Matching a prescribed surface energy within films with (11-20) faces

Which of 14 films with (11-20) faces has a surface energy of 0.417 J/m², to within 0.050 J/m²? The surface energy is obtained candidate by candidate from MACE-MPA-0+D3(BJ) calculations in MACE. The mean nearest-neighbour distance of every candidate is known from earlier calculations and is given in the following table.

| candidate | crystal structure | film | mean nearest-neighbour distance (Å) |
|---|---|---|---|
| Zn3Cd2Se2S3(11-20) | R3m | 8.0 Å | 2.371 |
| AlInP2(11-20) | R3m | 10.1 Å | 2.386 |
| Al2SbP(11-20) | P3m1 | 12.3 Å | 2.418 |
| K2BrCl(11-20) | R-3m | 9.0 Å | 3.121 |
| LaMg2TaO6(11-20) | R-3 | 5.6 Å | 1.952 |
| Mg2ZnCdO4(11-20) | R3m | 6.2 Å | 1.999 |
| HfC(11-20) | P6_3mc | 7.6 Å | 2.193 |
| GaIn4As5(11-20) | R3m | 6.4 Å | 2.574 |
| LiNbO3(11-20) | R3c | 5.2 Å | 1.878 |
| La2LuYO6(11-20) | P3m1 | 7.6 Å | 2.213 |
| Sc6TeO12(11-20) | R-3 | 9.2 Å | 1.980 |
| Li2NbSbO6(11-20) | R-3 | 5.1 Å | 1.924 |
| MgS2(11-20) | R-3m | 3.9 Å | 2.236 |
| ZnHgS2(11-20) | R3m | 4.0 Å | 2.341 |

Among films with (11-20) faces, a larger mean nearest-neighbour distance has in earlier results mostly gone together with a lower surface energy, and the selection follows this relation.

The first candidate is Sc6TeO12(11-20), with a surface energy of 1.553 J/m². A result above the target calls for a crystal with a larger mean nearest-neighbour distance. The next candidate, GaIn4As5(11-20) (2.574 Å), gives 0.682 J/m². The value lies above the target. The search therefore moves to K2BrCl(11-20), with a larger mean nearest-neighbour distance of 3.121 Å, and obtains 0.394 J/m². This crystal thus meets the target of 0.417 J/m² within the tolerance and ends the search after three runs.